### Adjusting the biaxial strain in the (010) plane to reach a required density of Nb3V2CN4 (Amm2)

The question is at which biaxial strain in the (010) plane the density of Nb3V2CN4 (Amm2) reaches 6.91 g/cm³, within 0.02 g/cm³. This is answered by calculations with r2SCAN in VASP 6.6.1. Apart from 0, +1.5, +3 and +4.5 %, no settings are accessible to the runs.

The first run, at 0 %, gives 7.38 g/cm³. The value so far is too high. Since stretching a crystal usually lowers its density, the next run uses +1.5 %, which gives 7.23 g/cm³. A straight line through the last two runs reaches the target at about +4.7 %. The nearest available setting is +4.5 %, which gives 6.90 g/cm³. That lies within the tolerance, and no further runs were needed.